The goal is the biaxial strain in the (001) plane at which BaCu2Se2 (I4/mmm) has a volume per atom of 22.31 Å³, to within 0.02 Å³. Each run uses MACE-MPA-0 in MACE 0.3.16. The choice of setting is limited to -1.5, -1, -0.5 and 0 %.

Start at 0 %. This gives 22.36 Å³.

The result is too high, and stretching a crystal usually gives it more volume. So -0.5 % is the next setting. It yields 22.24 Å³. -0.5 % and 0 % are neighbours, and the target of 22.31 Å³ falls between their results. Neither is close enough. The better of the two is 0 %, at 22.36 Å³. Between them, a straight line crosses 22.31 Å³ at about -0.21 %.